Choice of pressure for a target elastic constant C12 of BeSe (zinc blende)

We search for the pressure that brings the elastic constant C12 of BeSe (zinc blende) to 96.24 GPa, within 2.00 GPa, using PBEsol calculations in VASP. Runs can be made at 0, 4, 8 and 12 GPa and at no other settings.

At 0 GPa, the first run yields 53.69 GPa. With the value of the first run too low at the extreme setting, the search can proceed in one direction only. It continues with 4 GPa, giving 68.18 GPa. A straight line through the two latest results meets the target near 11.7 GPa, so 12 GPa is run next. It gives 95.84 GPa. With the target of 96.24 GPa met within tolerance, no further run is needed. The search took three runs.